Films that contain oxygen: search for a prescribed electron affinity

This section describes a search among 11 films that contain oxygen for one whose electron affinity equals 2.525 eV, within 0.200 eV. Each candidate is calculated individually with r2SCAN in GPAW. The band gap of each candidate is known from earlier calculations and is listed below.

```json
[
  {"candidate": "Y2HfO5(001)", "crystal structure": "Cmcm", "film": "5.4 Å", "band gap (eV)": 3.0},
  {"candidate": "TiO2(10-11)", "crystal structure": "P6_222", "film": "7.8 Å", "band gap (eV)": 3.9},
  {"candidate": "Sr2TiSnO6(100)", "crystal structure": "P4/mbm", "film": "11.3 Å", "band gap (eV)": 3.0},
  {"candidate": "Au2O3(010)", "crystal structure": "Fdd2", "film": "6.4 Å", "band gap (eV)": 0.4},
  {"candidate": "Ta2O5(110)", "crystal structure": "C2/c", "film": "9.1 Å", "band gap (eV)": 3.5},
  {"candidate": "Si2N2O(110)", "crystal structure": "Cmc2_1", "film": "9.4 Å", "band gap (eV)": 4.3},
  {"candidate": "In2O3(100)", "crystal structure": "C2/m", "film": "5.8 Å", "band gap (eV)": 1.2},
  {"candidate": "TaNbO5(010)", "crystal structure": "P2_1/m", "film": "7.7 Å", "band gap (eV)": 2.9},
  {"candidate": "AlInO3(10-10)", "crystal structure": "P6_3/mmc", "film": "8.5 Å", "band gap (eV)": 1.9},
  {"candidate": "CaSO4(001)", "crystal structure": "Cmcm", "film": "10.5 Å", "band gap (eV)": 6.3},
  {"candidate": "LuOF(0001)", "crystal structure": "R-3m", "film": "18.6 Å", "band gap (eV)": 5.1}
]
```

For films that contain oxygen, previous results indicate that the electron affinity is mostly smaller where the band gap is larger. The next candidate is chosen on this basis.

The first calculation is carried out for Au2O3(010) and yields an electron affinity of 6.332 eV. This is too high, so a crystal with a larger band gap is chosen next: Si2N2O(110), with a band gap of 4.3 eV. It gives 2.622 eV. This is the crystal that was sought, and the search concludes here.